## Finding the strain along [0001] under uniaxial stress at which Hg3Te2Se (P3m1) reaches a target mean nearest-neighbour distance

To answer at which strain along [0001] under uniaxial stress the mean nearest-neighbour distance of Hg3Te2Se (P3m1) reaches 2.705 Å within 0.001 Å, runs with LDA in CP2K are carried out. Only the settings -3.6, -2.4, -1.2 and 0 % were available for the runs.

First, 0 % is tried, giving 2.717 Å. It is known that stretching a crystal usually moves its atoms apart. With the present value too high, the next run therefore uses -2.4 %, which yields 2.709 Å.

Drawing a straight line through the last two results puts the target at about -3.6 %, so the next run is at -3.6 %, the nearest setting available. It gives 2.706 Å. Here the tolerance is met, and the search stops after three runs in total.